# Selection among crystals that contain indium by elastic constant C13

The target is an elastic constant C13 of 17.1 GPa, with a tolerance of 4.0 GPa, and the candidates are 11 crystals that contain indium. Their elastic constant C13 is calculated individually with PBEsol in VASP 6.6.1. From earlier calculations, the mean nearest-neighbour distance of the candidates is as follows.

| candidate | mean nearest-neighbour distance (Å) |
|---|---|
| InI (NiAs type) | 3.42 |
| AlIn5As3N3 (P3m1) | 2.29 |
| AlGaIn2Sb4 (P-42m) | 2.71 |
| Sc3Al3InN7 (I4mm) | 2.05 |
| Y2ScInN4 (R-3m) | 2.34 |
| Al2Ga2InP5 (R3m) | 2.37 |
| In3Pd2 (P-3m1) | 2.74 |
| ScInN2 (I-42d) | 2.11 |
| In4Sb2AsP (R3m) | 2.67 |
| InCuPb2 (P4/mmm) | 3.19 |
| Ba2InSbO6 (P4/mmm) | 2.18 |

In earlier results for crystals that contain indium, the mean nearest-neighbour distance and the elastic constant C13 mostly move in opposite directions, a larger mean nearest-neighbour distance corresponding to a lower elastic constant C13. This trend directs the search.

For In3Pd2, the first candidate, the calculation gives 68.1 GPa.

Since the value is too high, the search moves to a larger mean nearest-neighbour distance and takes InI (3.42 Å), which yields 18.4 GPa.

This crystal is therefore the one sought, and the search ends.